At which biaxial strain in the (010) plane does the volume per atom of Ga3As2P (Cc) come to 22.68 Å³, within 0.04 Å³? Calculations with PET-OMat-S+D3(BJ), performed in UPET, are used to answer this. Only the following settings can be evaluated: 0, +0.75, +1.5 and +2.25 %.

The search begins at 0 %, which gives 21.96 Å³.
The value so far is too low. Since stretching a crystal usually gives it more volume, the next run uses +0.75 %, which gives 22.21 Å³.
Using a linear estimate from the last two runs, the target lies at about +2.16 %. The nearest available setting, +2.25 %, gives 22.71 Å³.
The result agrees with the target of 22.68 Å³ within the tolerance, so no further runs are needed.